This search seeks the pressure at which the mean nearest-neighbour distance of Ga2BAs3 (P3m1) equals 2.2699 Å within 0.0007 Å, computed with SevenNet-0 in SevenNet. Calculations are available only at 0, 0.5, 1 and 1.5 GPa.

At 0 GPa, the result is 2.2834 Å.

The value is too high. Since pressure usually brings the atoms closer together, the next setting is 0.5 GPa, which gives 2.2787 Å.

A straight line through the last two runs reaches the target at about 1.44 GPa. The nearest available setting, 1.5 GPa, gives 2.2696 Å.

The result lies within tolerance, so the search stops after three runs.